### Which of the crystals that contain barium has the wanted minimum direct gap

Here are 8 crystals that contain barium. We want one whose minimum direct gap comes to 1.24 eV, within 0.10 eV. Candidates are calculated one after another with TPSS in VASP. The atomic positions and cells come from an earlier relaxation with LDA.

The mean atomic mass of each candidate is known in advance, as the table shows:

```
candidate          mean atomic mass (u)
BaCdAsF (P4/nmm)                     86
Ba2TaSbO6 (Fm-3m)                    67
BaCdPF (P4/nmm)                      75
BaSrHf2O6 (Fm-3m)                    68
BaSrZr2O6 (Fm-3m)                    50
BaCdSbF (P4/nmm)                     98
BaSrTi2O6 (Fm-3m)                    42
Ba2ScTaO6 (Fm-3m)                    60
```

The choice of candidates draws on a trend seen in crystals that contain barium. There, a higher mean atomic mass mostly goes with a smaller minimum direct gap.

1. The search opens with BaCdSbF. Its minimum direct gap is 0.34 eV.
2. This is below the target. A candidate with a lower mean atomic mass should help, and BaCdAsF has one, at 86 u. Its result is 1.05 eV.
3. The result is too low. The next pick is BaCdPF, with a lower mean atomic mass of 75 u. It returns 1.22 eV.

This crystal is the one the search was looking for.